Here we search for the biaxial strain in the (001) plane that brings the volume per atom of ZnS (zinc blende) to 18.13 Å³, to within 0.03 Å³. Each trial is a calculation with LDA in CP2K. Only -3.6, -2.4, -1.2 and 0 % are available as settings for the runs, and any answer must be chosen from among them.

At 0 %, the starting point of the search, the result is 18.71 Å³. Because the current value is too high, we need to push it the other way. Here a basic physical fact helps: stretching a crystal usually gives it more volume. Following it, we choose -1.2 % and obtain 18.52 Å³. From a linear estimate based on the latest two runs, the target should be reached at about -3.7 %. We choose -3.6 % as the nearest setting and obtain 18.13 Å³. That result is close enough to the target, 18.13 Å³, and the search ends after three runs.